Question: which of 9 crystals of space group P4/mmm reaches a minimum direct gap of 0.29 eV, within 0.05 eV? I answer it one calculation at a time, with r2SCAN+rVV10 in VASP 6.6.1. Before computing the values, I relaxed the structures with LDA.

I already have the mean atomic mass for each candidate. It is listed here:

| candidate | mean atomic mass (u) |
|---|---|
| Ba2ZrTiO6 | 51.0 |
| RbNaPb2I6 | 128.4 |
| CsPbBr2Cl | 107.1 |
| TaInPb2O6 | 80.6 |
| Pb2SeS | 131.4 |
| La2YScO6 | 50.8 |
| NbInPb2O6 | 71.8 |
| RbNaPb2Cl6 | 73.6 |
| BaSrZr2O6 | 50.3 |

Previous results for crystals of space group P4/mmm link mean atomic mass and minimum direct gap. Those with a higher mean atomic mass mostly have a smaller minimum direct gap, and I choose on that basis.

1. Starting with Ba2ZrTiO6: 2.43 eV.
2. Too high. Moving to a higher mean atomic mass, the next choice is CsPbBr2Cl (107.1 u), which yields 1.69 eV.
3. That is above the target. Next is Pb2SeS, with a higher mean atomic mass of 131.4 u. Result: 0.26 eV.

So this is the one, and I stop here.